**Finding the pressure that gives InBi3S6 (R3m) the wanted lattice parameter c**

We look for the pressure at which InBi3S6 (R3m) has a lattice parameter c of 51.939 Å, within 0.040 Å, and run LDA calculations in SIESTA to find it. We can run the calculations only at 0, 0.5, 1 and 1.5 GPa.

The first run, at 0 GPa, gives 52.552 Å. With the value too high, we turn to 1 GPa, because pressure usually shortens the lattice parameters. This run gives 51.921 Å. This lies within the tolerance, so the search stops here after two runs.